Which of the crystals that contain hafnium has the desired formation energy?

Among 12 crystals that contain hafnium, I looked for one with a formation energy of -3.0658 eV/atom (within 0.0800 eV/atom), calculating candidates one by one with PBEsol in Quantum ESPRESSO. The mean atomic mass is already known for all candidates:

| candidate | mean atomic mass (u) |
|---|---|
| ZrHf (CsCl type) | 134.86 |
| HfNiPb (half-Heusler) | 148.13 |
| Zr2HfTiSe8 (Amm2) | 86.71 |
| HfMoN (P3m1) | 96.15 |
| HfSiGe2O8 (Cmmm) | 39.99 |
| HfTaNb2N4 (R-3m) | 75.16 |
| HfSiO4 (Fmmm) | 45.10 |
| CaHfN2 (I4_1/amd) | 61.65 |
| HfTa2Si6 (C222) | 78.77 |
| HfTa2C3 (P-3m1) | 96.07 |
| Hf2VB6 (R-3m) | 52.53 |
| HfTaC2 (P-3m1) | 95.87 |

As a guide, earlier results for crystals that contain hafnium suggest that a higher mean atomic mass usually goes with a higher formation energy, and candidates are chosen on that basis.

For the first candidate, HfNiPb, the formation energy comes out as -0.3721 eV/atom. Since the result is above the target, I chose a crystal with a lower mean atomic mass, namely HfSiO4 (45.10 u), which gave -3.0376 eV/atom. This crystal is therefore the one that was sought.